We search 16 crystals of two elements for one with a density of 7.07 g/cm³, within 0.60 g/cm³, computing candidates one by one with r2SCAN in VASP.

The table below lists the mean atomic mass of each candidate, which is already known.

| candidate | structure | mean atomic mass (u) |
|---|---|---|
| NiPt4 | I4/m | 167.8 |
| HgS | rock salt | 116.3 |
| AlSb | Pmmn | 74.4 |
| SiSn | Iba2 | 73.4 |
| IrRu | P4/mmm | 146.6 |
| Sc2O3 | Pbcn | 27.6 |
| SiO2 | P6_222 | 20.0 |
| LaRh2 | cubic Laves | 114.9 |
| PtSe | P4_2/mmc | 137.0 |
| Ge3As4 | I-43d | 73.9 |
| NbSe | Pm-3m | 85.9 |
| GaRu | Pnma | 85.4 |
| Ba3Ca | Fm-3m | 113.0 |
| TaAg | CsCl type | 144.4 |
| Mo5B6 | Cmmm | 49.5 |
| Ag2Se | Cmcm | 98.2 |

Among crystals of two elements, a higher mean atomic mass has mostly gone with a higher density in earlier results, and the search uses this as a guide.

1. Starting from Ge3As4, the calculated density is 5.30 g/cm³.
2. Below target, so we choose a higher mean atomic mass. NbSe (85.9 u) gives 6.70 g/cm³.

The search is therefore over: this crystal meets 7.07 g/cm³.